To identify which of 11 crystals of four elements reaches a formation energy of −0.72 eV/atom, within 0.07 eV/atom, the candidates are calculated in turn with PBE in VASP. The table below gives the mean atomic mass, which is known beforehand for each candidate.

| candidate | structure | mean atomic mass (u) |
|---|---|---|
| LiGe2BiO6 | P4/mmm | 46 |
| ZrGe3Sn2O9 | P-3m1 | 46 |
| Al2GaAs2P | Imm2 | 51 |
| ZrHfCO | P4/mmm | 74 |
| SrZrTi2O6 | P4/mmm | 37 |
| LaInCu2O4 | C2/m | 56 |
| Ni2Au2RhB2 | Pbam | 91 |
| TiSnPb2O6 | Pmm2 | 68 |
| NaYC2O6 | C2 | 23 |
| ZrTa3Nb4N8 | P3m1 | 70 |
| Ti2TaNbC4 | P4/mmm | 52 |

Among crystals of four elements, a higher formation energy is mostly seen where the mean atomic mass is higher, according to earlier results. This guides the selection.

A formation energy of 0.06 eV/atom is obtained for the first candidate, Ni2Au2RhB2. The result exceeds the target, and a candidate with a lower mean atomic mass is therefore chosen, namely TiSnPb2O6 (68 u). It yields −1.85 eV/atom. The last two results, joined by a straight line, suggest a mean atomic mass of about 82 u. Among those left, ZrHfCO (74 u) is closest, and it gives −1.68 eV/atom. From the results so far and the rule that guided the search, the wanted crystal is expected to have a mean atomic mass between 74 u and 91 u. No untried candidate falls in this range, so the search is ended here. The closest result was obtained for Ni2Au2RhB2, with 0.06 eV/atom.